Question: which of 10 crystals that contain gallium has a band gap of 1.7 eV, within 0.1 eV? We calculate the band gap with PBE in FLEUR MaX-R8.1, one candidate at a time. The crystal structures were relaxed beforehand with PBEsol, a different method from the one used here. Each candidate with its mean atomic mass, which we already have:

| candidate | structure | mean atomic mass (u) |
|---|---|---|
| Al3GaO6 | R-3 | 24.67 |
| AlGaS3 | R3c | 38.58 |
| Ga3Ni5 | Cmmm | 62.83 |
| GaCuS2 | P6_3/mmc | 49.35 |
| Ga2NiPt | P4/mmm | 98.30 |
| AlGaW4C2 | P-6m2 | 107.01 |
| GaInN2 | R3m | 53.14 |
| GaAuPdSn | P3m1 | 122.96 |
| Gd2GaAu2Bi | P-6m2 | 164.52 |
| AlGa2N3 | Imm2 | 34.74 |

For crystals that contain gallium, earlier results point one way: a higher mean atomic mass mostly comes with a smaller band gap. The choice of candidate follows this. The first crystal calculated is Al3GaO6. Result: 4.8 eV. Above target. Next is AlGaW4C2, with a higher mean atomic mass of 107.01 u. Result: 0.0 eV. A straight line through the last two results puts the target at a mean atomic mass of about 77.85 u. Of the candidates left, Ga3Ni5 comes nearest, at 62.83 u, and gives 0.0 eV. The result is below the target, so we move to a lower mean atomic mass. AlGaS3 has 38.58 u and gives 1.7 eV. That matches the target of 1.7 eV, so this crystal is the one, found after four runs.